Matching a required formation energy within crystals that contain silicon

This memo records a search among 12 crystals that contain silicon for a formation energy of -2.01 eV/atom within 0.09 eV/atom, calculating one candidate at a time with r2SCAN in VASP 6.6.1.

Known volumes per atom of the candidates, from earlier calculations, are as follows.

| candidate | structure | volume per atom (Å³) |
|---|---|---|
| HfSiGe2Sn4O16 | Fmmm | 10.90 |
| Si3Ge5SnPb | P1 | 24.32 |
| ZnSiSbAs | Pc | 24.36 |
| SiSn6O8 | F-43m | 18.53 |
| Mg3AlSi8 | R-3m | 18.74 |
| SiSeS | P4/mbm | 19.69 |
| TiCo2RuSi8 | Pmmm | 13.78 |
| SiGeO4 | P-6m2 | 18.75 |
| TaW3Si8 | Cmmm | 13.68 |
| CaAg2SiO4 | I-42m | 13.47 |
| Au2HgSiTe4 | I-42m | 30.94 |
| ZrTi2NbSi6Ge2 | C2 | 15.22 |

Within crystals that contain silicon, earlier results link a larger volume per atom to a higher formation energy in most cases. The selection relies on this.

1. The first candidate is Au2HgSiTe4, with a formation energy of -0.07 eV/atom.
2. Since the value exceeds the target, SiSeS is chosen next for its smaller volume per atom of 19.69 Å³. Result: 0.33 eV/atom.
3. The value for SiSeS is further from the target than before, which the rule of thumb does not predict. Other factors besides the volume per atom apply, and the search proceeds. To bring the value down, a crystal with a smaller volume per atom is taken: HfSiGe2Sn4O16, at 10.90 Å³. Its result is -2.17 eV/atom.
4. Joining the last two results by a straight line gives a volume per atom of roughly 11.46 Å³ for the target. The closest candidate left is CaAg2SiO4, with 13.47 Å³. It gives -1.99 eV/atom.

This crystal meets the target of -2.01 eV/atom within tolerance. The search ends after four runs.